Using UPET and PET-OMAD-S, the maximum zone-centre phonon frequency without LO shift is calculated for candidates from a set of 15 crystals of space group Pm, one at a time, until a value within 30 cm⁻¹ of 395 cm⁻¹ is found. Values of mean nearest-neighbour distance for all candidates are available from earlier calculations and are given in the table.

```
candidate	mean nearest-neighbour distance (Å)
Sn6Te2Se3S	2.9548
GaIn5As6	2.5758
Cd4TeSeS2	2.5722
Sc3Ga3In2N8	2.0099
Ga5InAs4N2	2.1956
Si3Ge3Sn2	2.4466
Ta2NbBiO10	1.9194
Ga3In2Sb3N8	2.0042
KLaAl2As2	2.7423
Ti3PtSi4	2.4570
Ti3VSi2Ge2	2.4867
AlGa2InSb4	2.6687
AuB3P3	1.8456
Hf3Si5Ge4C4	2.1049
HfPt3Si4	2.4771
```

Selection rule, valid for crystals of space group Pm: a larger mean nearest-neighbour distance mostly indicates a lower maximum zone-centre phonon frequency without LO shift, according to earlier results.

The first candidate is Ga3In2Sb3N8. Its maximum zone-centre phonon frequency without LO shift is 759 cm⁻¹.

To lower the result, HfPt3Si4 is chosen, whose mean nearest-neighbour distance is larger (2.4771 Å). Its value is 386 cm⁻¹.

This crystal is the one sought, and the search ends.